Suppose we want the density of GaIn2As3 (I-4m2) to be 5.316 g/cm³, within 0.009 g/cm³. At which biaxial strain in the (001) plane does this happen? We find out through calculations with PBE+D4, run in CP2K 2026.2. Only -1.2, 0, +1.2 and +2.4 % are available as settings for the runs, and any answer must be chosen from among them.

A first run at -1.2 % gives us 5.484 g/cm³. With a value that is too high, we can use what physics tells us to pick the next setting. In this case stretching a crystal usually lowers its density, which points toward 0 %, and that setting gives 5.421 g/cm³.

A straight line through the last two runs reaches the target at about +2.0 %. The nearest setting available is +2.4 %, and it gives 5.311 g/cm³. That result is close enough to the target, 5.316 g/cm³, and the search ends after three runs.